Finding the biaxial strain in the (001) plane that gives CdS (zinc blende) a target band gap

Target: a band gap of 0.891 eV for CdS (zinc blende), give or take 0.010 eV. The setting to find is the biaxial strain in the (001) plane. Calculations are done with PBE in VASP. The available settings are 0, +1, +2 and +3 %. There are no runs at any other setting.

Starting point: 0 %, which gives 1.037 eV.

Too high at an extreme setting means the search can only move one way. The next run uses +2 % and returns 0.924 eV.

Draw a straight line through the last two points: it hits the target near +2.6 %. We take +3 %, the closest setting, and get 0.873 eV.

So the target of 0.891 eV is bracketed by the neighbours +2 % and +3 %, yet both fall outside the tolerance. That ends the search with no setting found. +3 % is closest, giving 0.873 eV. On a straight line between the two, the target would sit at about +2.6 %.